**HfO2 (Pca2_1): setting the maximum zone-centre phonon frequency without LO shift by strain along [010] under uniaxial stress**

Goal of this search: a maximum zone-centre phonon frequency without LO shift of 755.69 cm⁻¹ for HfO2 (Pca2_1), with a tolerance of 1.00 cm⁻¹. The setting varied is strain along [010] under uniaxial stress. Calculations use PBEsol in VASP. Only a limited set of settings is available. It consists of -3, -2, -1 and 0 %.

The search begins at 0 %, with a result of 736.39 cm⁻¹.

The first run used the setting at one end of the range. Its result was too low. Only settings on one side remain, so −2 % comes next. It gives 751.90 cm⁻¹.

Closer, but not there. A run further on, at −3 %, gives 759.14 cm⁻¹.

No setting meets the tolerance. The target of 755.69 cm⁻¹ lies between the results for −3 % and −2 %, which are neighbours. Neither is close enough. The closest is −3 %, with 759.14 cm⁻¹. A straight line between the two results reaches the target at about −2.5 %.